The question considered here is which pressure brings the lattice parameter b of TaSbS4 (Cm) to 3.36 Å, to within 0.01 Å. It is answered by calculations in SIESTA with LDA. Runs were possible at 0, 1.5, 3 and 4.5 GPa only, and the discussion below is confined to these settings.

A first run is made at 0 GPa, yielding 3.42 Å. At 1.5 GPa, the calculation gives 3.40 Å. This setting was selected because the preceding value was too high and because pressure usually shortens the lattice parameters.

A straight line through the last two results reaches the target at about 4.5 GPa. The nearest available setting is 4.5 GPa, which gives 3.36 Å. This is sufficiently close to the target value of 3.36 Å, and the search ends here.